### Screening crystals that contain rubidium for a given Young's modulus

I looked for a crystal among 15 crystals that contain rubidium with a Young's modulus of 64 GPa, within 2 GPa, calculating the Young's modulus for one candidate at a time with PET-MAD-S 1.6+D3(BJ) in UPET. The formation energy of each candidate is known from earlier calculations and is listed below.

```
candidate,structure,formation energy (eV/atom)
CsRb4Ca2As3,I4/mmm,-0.744
RbYF4,R-3m,-4.036
Rb8SeS3,Pm-3m,-1.291
Rb2KF3,C2/c,-2.965
Rb4TiPtH12,P-3m1,-0.249
Rb8Se3S,Pm-3m,-1.286
RbN3,P4/mmm,-0.260
Rb2Ca2BrCl5,Cmmm,-2.595
RbK5F6,C2/m,-3.002
Cs3Rb2Ca2As3,Imm2,-0.732
CsRbTiF6,P3m1,-3.587
Rb2B2SeS5,P2_1,-0.914
Cs4RbCa2As3,I4/mmm,-0.732
RbLaF4,R-3m,-4.033
CsRbSnF6,P3m1,-3.052
```

For crystals that contain rubidium, earlier calculations show that the Young's modulus mostly falls as the formation energy rises: a higher formation energy usually comes with a lower Young's modulus. This guided my choice.

The first candidate is CsRbTiF6, whose Young's modulus comes out as 44 GPa. Since the result falls short of the target, the next candidate has a lower formation energy. I took RbYF4 (-4.036 eV/atom) and obtained 72 GPa. From a linear estimate based on the last two results, the target corresponds to a formation energy near -3.908 eV/atom. The closest remaining candidate is RbLaF4, with -4.033 eV/atom. Its result is 65 GPa. That is within the tolerance of the target, and I stopped the search at this crystal.